The task is to find the pressure at which KLaHf2O6 (P4/mmm) has a lattice parameter a of 4.0713 Å, to within 0.0020 Å, using calculations with r2SCAN+D3(BJ)-ATM in the unnamed plane-wave code. The set of possible settings is fixed: runs can be made at 0, 1.5, 3 and 6 GPa, but not at any other value.

A first run at 3 GPa gives a value of 4.0596 Å.

Since the value is too low and pressure usually shortens the lattice parameters, there is no need to test settings on the other side. The next run, at 1.5 GPa, produces 4.0712 Å.

This result is within the tolerance, which completes the search.